This section searches for the share of Sn replaced by Ge that brings the density of SnC (wurtzite) to 6.250 g/cm³, to within 0.050 g/cm³, using PET-OMAD-S+D3(BJ) calculations in UPET. Only the settings 0, 16.7, 50, 83.3 and 100 % are available for runs.

At 100 %, the first run yields 6.017 g/cm³. A result below the target from the first run, made at an extreme setting, leaves only one side of the range to explore. The search therefore moves to 50 %, where the value is 6.607 g/cm³. Following a straight line through the last two runs, the target lies near 80 %. The next run uses 83.3 %, the nearest setting, and gives 6.241 g/cm³. The target, 6.250 g/cm³, is reached within the tolerance, so the search ends.